The task is to find the strain along [110] under uniaxial stress that brings the transverse strain of AlSb (zinc blende) to -0.52 %, within 0.07 %. Calculations with rSCAN in VASP answer it. We restrict the search to -3, -1.5, +1.5 and +3 %, since the setup allows runs at these settings only.

We begin with a run at -3 %, which gives 0.71 %. The result so far is too high. Since a crystal that is stretched in one direction usually shrinks across it, the search moves to -1.5 %, which gives 0.36 %.

The change goes the right way but does not reach the target yet. A run further on, at +3 %, gives -0.74 %. A linear estimate from the last two runs puts the target near +2.1 %. We run the nearest available setting, +1.5 %, and get -0.37 %. The target of -0.52 % lies between the results for +1.5 % and +3 %, two neighbouring settings, but neither result falls within the tolerance. The closest is +1.5 %, with -0.37 %. A straight line between the two results reaches the target at about +2.1 %.

The table below lists all runs described above, in the order in which we made them.

```
strain (%)  transverse strain (%)
-3                           0.71
-1.5                         0.36
3                           -0.74
1.5                         -0.37
```